The question is which pressure brings the density of Mg2FeH6 (Fm-3m) to 2.94 g/cm³, within 0.03 g/cm³. Each run uses PBEsol in VASP 6.6.1. Available settings for runs: 0, 5, 10 and 20 GPa, and none in between.

A first calculation at 0 GPa yields 2.89 g/cm³. It is known that pressure raises the density. With the current value too low, the next setting is 10 GPa, giving 3.18 g/cm³. The results at 0 GPa and 10 GPa bracket the target. At 5 GPa, between them, the result is 3.04 g/cm³. The search ends without a match. The target of 2.94 g/cm³ falls between the results for 0 GPa and 5 GPa, both outside tolerance. 0 GPa comes closest with 2.89 g/cm³, and linear interpolation puts the target at about 1.7 GPa.